Search for the biaxial strain in the (0001) plane at which Sc3AlInN5 (R3m) reaches a target density

Sought: the biaxial strain in the (0001) plane at which Sc3AlInN5 (R3m) has a density of 5.11 g/cm³, within 0.01 g/cm³. Calculated with PET-OMat-S+D3(BJ) in UPET 0.3.1. No settings other than 0, +1, +2 and +3 % are available for runs.

A first run at 0 % yields 5.27 g/cm³. The current value is too high. It is known that stretching a crystal usually lowers its density. The next setting is therefore +2 %, giving 5.11 g/cm³. The result is within the tolerance, and the search stops.